The search is for a crystal among 14 crystals that contain lead whose formation energy is -0.57 eV/atom, within 0.04 eV/atom. Candidates are calculated one at a time with PET-OMat-S in UPET. The table below lists the mean nearest-neighbour distance of each candidate, taken from calculations made earlier.

```
candidate,structure,mean nearest-neighbour distance (Å)
Si5Pb3,Pmm2,2.504
SnPb3S4,Cmmm,2.966
SiGe2PbS5,Cm,2.368
La3Pb7,Cmmm,3.390
Sn4PbS5,I4/mmm,2.888
CdSnPbSe3,Cm,2.908
Sn3PbSeS3,P4/mmm,2.971
MgPbSeC,R3m,2.349
Lu2Pd2Pb,P4/mbm,2.914
Ge2Pb5C3,R3m,2.493
Pb2Se3S,R-3m,2.802
Ca2Sn2Pb3Sb,P-4m2,3.429
ZnPbTeSe,P3m1,2.679
YMgAuPb,F-43m,3.132
```

Previous results for crystals that contain lead show mean nearest-neighbour distance and formation energy mostly moving in opposite directions, those with a larger mean nearest-neighbour distance having a lower formation energy. This guides the selection.

The first candidate is CdSnPbSe3, whose formation energy comes out as -0.48 eV/atom.

This is too high, so a crystal with a larger mean nearest-neighbour distance comes next: SnPb3S4, with a mean nearest-neighbour distance of 2.966 Å. It gives -0.52 eV/atom.

Since the value is too high, Sn3PbSeS3 is chosen next for its larger mean nearest-neighbour distance of 2.971 Å. It yields -0.44 eV/atom.

Contrary to the rule of thumb, the result for Sn3PbSeS3 moved away from the target. The mean nearest-neighbour distance does not settle the matter, so further candidates follow. To bring the value down, a crystal with a larger mean nearest-neighbour distance is needed. YMgAuPb, with 3.132 Å, gives -0.55 eV/atom.

With this result the search is complete after four runs, and this crystal is the one sought.